Screening crystals of space group I4/mmm for a target volume per atom

We look for a crystal among 14 crystals of space group I4/mmm whose volume per atom is 16.8 Å³, to within 0.5 Å³. Each candidate is calculated in turn, using PBEsol in the unnamed plane-wave code.

The table below lists the mean atomic mass of each candidate, which is already known.

```
candidate	mean atomic mass (u)
Li2BC2	10
Sc2Pb3O5F2	69
NbPd7	105
Li2In5Ag	87
TaAu2	192
TlPd3	131
BaCo2As2	81
CaCu2Sn2	81
TiAu8	180
Al3Fe4	43
Nb4CrN5	49
DyCo2Si2	67
ZrV3N4	38
AlGa3P2N2	41
```

Earlier results for crystals of space group I4/mmm show that those with a higher mean atomic mass mostly have a larger volume per atom. This trend guides the choice of candidates.

First, ZrV3N4 is calculated. The result is 9.4 Å³. The target is higher than this result. A candidate with a higher mean atomic mass is therefore chosen. TlPd3, at 131 u, gives 16.1 Å³. This is too low. A crystal with a higher mean atomic mass is next: TiAu8, with 180 u. It gives 16.9 Å³. This is the crystal that was looked for. No further candidates need to be checked.